We search 15 crystals of space group I-4m2 for a shear modulus of 19.9 GPa within 2.0 GPa, running SevenNet-0 in SevenNet for one candidate after another. Known values of mean nearest-neighbour distance from earlier calculations are collected here for all candidates.

| candidate | mean nearest-neighbour distance (Å) |
|---|---|
| HfCoPtSi2 | 2.4395 |
| LuMnCoSi2 | 2.4408 |
| Zn3Te2Se | 2.5954 |
| Al5AsP4 | 2.3916 |
| SrMnAgAs2 | 2.7978 |
| HfTiSiGeO8 | 1.7630 |
| LiHfFeO4 | 2.0604 |
| AlIn6As7 | 2.6405 |
| Al3As2P | 2.4340 |
| TaVBi2O8 | 1.9057 |
| Hf2SiSnO8 | 1.8527 |
| HfNiRuSi2 | 2.4476 |
| HfCoNiSi2 | 2.3770 |
| Sc2GeTe4 | 2.9095 |
| ZrHfSiGeO8 | 1.7764 |

Previous results for crystals of space group I-4m2 show mean nearest-neighbour distance and shear modulus moving in opposite directions in most cases, with a larger mean nearest-neighbour distance usually paired with a lower shear modulus. This guides the selection.

First, TaVBi2O8 is calculated, giving a shear modulus of 31.6 GPa.

The result is above the target. We move to a larger mean nearest-neighbour distance and try LiHfFeO4 (2.0604 Å), which gives 55.8 GPa.

Contrary to the rule of thumb, LiHfFeO4 moved the result away from the target. The mean nearest-neighbour distance alone does not decide. Since the value is too high, we choose AlIn6As7, whose mean nearest-neighbour distance is larger at 2.6405 Å. The result is 18.4 GPa.

This crystal matches the target of 19.9 GPa, and the search ends after three runs.